**In4P3Cl3 (P-1): finding the biaxial strain in the (001) plane that gives a chosen mean nearest-neighbour distance**

I looked for the biaxial strain in the (001) plane at which the mean nearest-neighbour distance of In4P3Cl3 (P-1) hits 2.5386 Å (tolerance 0.0002 Å), using PBE+D3(BJ) in VASP. Runs are only available at -2, -1, 0, +1 and +2 %.

I started at 0 % and got 2.5449 Å. Since stretching a crystal usually moves its atoms apart and the value so far is too high, −1 % is the next setting to try. It gives 2.5392 Å. Not far enough yet. Going further, to −2 %, gives 2.5386 Å. That is close enough, so the search stops after three runs.